### Transverse strain of TiAl4Ag2Mo (P4/mmm) as a function of strain along [100] under uniaxial stress

The question here is at which strain along [100] under uniaxial stress the transverse strain of TiAl4Ag2Mo (P4/mmm) reaches -0.15 %, within 0.03 %. We answer it with calculations using PBEsol in VASP. Results can be looked up for the settings -1, -0.5, +0.5 and +1 %, but not for any intermediate setting.

The search begins with a run at +1 %. The result is -0.33 %. We know that a crystal that is stretched in one direction usually shrinks across it. With the value too low, the next run uses +0.5 % and gives -0.17 %. That is close enough to the target of -0.15 %, and the search ends after two runs.